At which biaxial strain in the (0001) plane does the mean nearest-neighbour distance of BN (P-6m2) reach 1.502 Å, within 0.004 Å? This was determined with rev-vdW-DF2 calculations in VASP 6.6.1. Runs are restricted to 0, +1.5, +3 and +4.5 %.

Starting at 0 %, the calculation yields 1.449 Å.
So far the result is too low, and stretching a crystal usually moves its atoms apart. The search therefore moves to +3 %, where the value is 1.493 Å.
The last step went in the right direction but not far enough, so the next run is at +4.5 %, which gives 1.515 Å.
For the neighbouring settings +3 % and +4.5 %, the results lie on either side of 1.502 Å, yet neither is close enough. The search therefore ends without a match. The nearest result, 1.493 Å, belongs to +3 %, and a linear estimate puts the target at about +3.6 %.